For AlWS4 (Cmmm), the share of S replaced by Se yielding a volume per atom of 20.0 Å³ to within 0.2 Å³ is sought. r2SCAN calculations with the unnamed plane-wave code are used for this purpose. Only the settings 0, 25, 50, 75 and 100 % were accessible to the calculations.

An initial run at 100 % yields 22.5 Å³. The value from the first run at an extreme setting was found to be too high, which left settings on one side only. 50 % was taken next and gave 20.7 Å³. From a straight line through the two most recent results, the target is expected at about 31 %. At 25 %, the nearest available setting, 19.9 Å³ is obtained. With this value, the target of 20.0 Å³ is reached within the tolerance after three runs, and the search was stopped.